Question: at which pressure does Co2PdRuGe2 (P-6m2) reach a volume per atom of 12.23 Å³, to within 0.06 Å³? The answer comes from PET-OMat-S calculations run in UPET 0.3.1. Runs exist for 0, 5, 10 and 20 GPa and for no other settings.

The first run, at 0 GPa, gives 13.39 Å³.

So far the result is too high. We know that pressure lowers the volume per atom, so the search moves to 5 GPa. That run gives 13.04 Å³.

A linear estimate from the last two runs points to about 16.6 GPa. We use 20 GPa, the closest setting available, and get 12.24 Å³.

That counts as a match for the target, and the search ends here after three runs.

All runs mentioned so far are collected below, in the order they were carried out.

| pressure (GPa) | volume per atom (Å³) |
|---|---|
| 0 | 13.39 |
| 5 | 13.04 |
| 20 | 12.24 |